Among 8 crystals of space group Pmc2_1, the one with a minimum direct gap of 3.178 eV, within 0.090 eV, is sought. Candidates are calculated one after another with LDA, using Quantum ESPRESSO 7.5. The table below lists each candidate together with its mean atomic mass, which is already known.

\begin{tabular}{lr}
\hline
candidate & mean atomic mass (u) \\
\hline
KGe3P3 & 50.0 \\
GaAlN2 & 31.2 \\
GaAlAs2 & 61.6 \\
NaGe3P3 & 47.7 \\
LiGe3P3 & 45.4 \\
CsGe3P3 & 63.4 \\
HfTiO4 & 48.4 \\
GaAlP2 & 39.7 \\
\hline
\end{tabular}

For crystals of space group Pmc2_1, a higher mean atomic mass has in earlier results usually been accompanied by a smaller minimum direct gap. The next candidate was selected accordingly.

1. The first candidate is NaGe3P3, with a calculated minimum direct gap of 1.320 eV.
2. The result lies below the target, so GaAlN2, whose mean atomic mass is lower at 31.2 u, is calculated next. It yields 3.208 eV.

As the result lies within the tolerance, the search ended with this crystal.